The question addressed here is at which biaxial strain in the (100) plane the mean nearest-neighbour distance of Pb6Te5Se (C2/m) equals 3.2183 Å to within 0.0020 Å. Calculations with PBE in Quantum ESPRESSO are used to answer it. The available runs are restricted to the settings -1.2, 0, +1.2 and +2.4 %.

The first run, at +2.4 %, gives 3.2348 Å. As the current value is too high and stretching a crystal usually moves its atoms apart, the search moves to +1.2 %. The result there is 3.2283 Å. A linear estimate from the last two runs places the target near −0.6 %. The closest setting available, −1.2 %, yields 3.2039 Å. The last two results, joined by a straight line, reach the target at roughly +0.2 %. At 0 %, the nearest available setting, the result is 3.2186 Å. With this result the target of 3.2183 Å is met within the tolerance, and the search ends.